Among 16 films that contain antimony, we are looking for one whose band gap is 0.819 eV, to within 0.040 eV. Each candidate is calculated in turn with PBE in GPAW.

Earlier calculations provide the mean nearest-neighbour distance of every candidate, as listed here.

```
candidate        crystal structure                     film  mean nearest-neighbour distance (Å)
Ga5Sb2As3(100)                  C2                    9.4 Å                               2.5642
Ga3Sb2As(11-20)               P3m1                    6.4 Å                               2.5870
GaBSb2(11-20)                  R3m                    8.1 Å                               2.3678
Sn2Sb2Se5(010)                  Cm                    8.9 Å                               2.7435
Li3Sb(110)                   Fm-3m                   18.5 Å                               2.7620
AlGa2SbAs2(010)                 Cm                    8.4 Å                               2.5090
BSb(110)               zinc blende                    3.7 Å                               2.1930
BaPtSb(11-20)                P-6m2                    9.2 Å                               2.8689
GaInSb2(11-20)                 R3m                    4.5 Å                               2.6950
Al5Sb3P2(100)                    –   14 Å, P at the surface                               2.6477
AlInSbP(11-20)                 R3m                    6.5 Å                               2.4871
LuZrSb(100)                 I4/mmm                    6.4 Å                               3.0393
NaZnSb(100)                 P4/nmm                    4.5 Å                               2.7947
Ga2SbAs(11-20)                P3m1                    8.5 Å                               2.5224
SnSb(100)                        –  12 Å, Sb at the surface                               2.9603
GaSb(110)              zinc blende                    6.6 Å                               2.6834
```

Earlier results show that, for films that contain antimony, the band gap is mostly smaller where the mean nearest-neighbour distance is larger. This is the rule we use to pick candidates.

The first candidate is SnSb(100), and its band gap comes out at 0.000 eV. The value lies below the target, so we turn to Ga2SbAs(11-20), whose mean nearest-neighbour distance of 2.5224 Å is smaller. It comes out at 1.107 eV. A straight line through the last two results puts the target at a mean nearest-neighbour distance of about 2.6363 Å. Of the candidates left, Al5Sb3P2(100) comes nearest (2.6477 Å), and it gives 0.000 eV. Joining the last two results with a straight line points to a mean nearest-neighbour distance of about 2.5550 Å. Among the remaining crystals, Ga5Sb2As3(100) is closest with 2.5642 Å. It yields 0.832 eV. This is the crystal that meets the target, found after four runs.